**Selecting a crystal by band gap among crystals that contain silicon**

The aim is to find, among 13 crystals that contain silicon, one with a band gap of 5.7 eV, within 0.1 eV. Candidates are calculated one at a time with WC in GPAW. Before these calculations, all structures were relaxed with PBEsol.

Known values of mean atomic mass for all candidates are as follows.

| candidate | structure | mean atomic mass (u) |
|---|---|---|
| SiGe3 | P-4m2 | 61.5 |
| Si13Ge | Cm | 31.3 |
| Si2GeSnO8 | P1 | 31.3 |
| V4Ni4Si3Ge | Pm | 49.6 |
| Hf3SiO8 | P2/m | 57.6 |
| ZrRuSi | P-62m | 73.5 |
| HfSiGePbO8 | Imm2 | 51.2 |
| CoNi3Si8 | Pmmm | 38.3 |
| Mg2SiGeN4 | Pc | 25.7 |
| Ni2Pt2SiGe3 | Pm | 94.2 |
| Si2Ge5Sn2Pb | C2 | 86.4 |
| ZrPtSi2 | Pmc2_1 | 85.6 |
| SiO2 | C222_1 | 20.0 |

For crystals that contain silicon, earlier results indicate that the band gap is mostly smaller where the mean atomic mass is higher, which informs the choice of candidate.

First, SiGe3 is calculated, giving 0.2 eV. SiO2 follows, as its mean atomic mass of 20.0 u is lower and the last result was too low. The result is 5.7 eV. The search is complete, since this crystal's result is within the tolerance.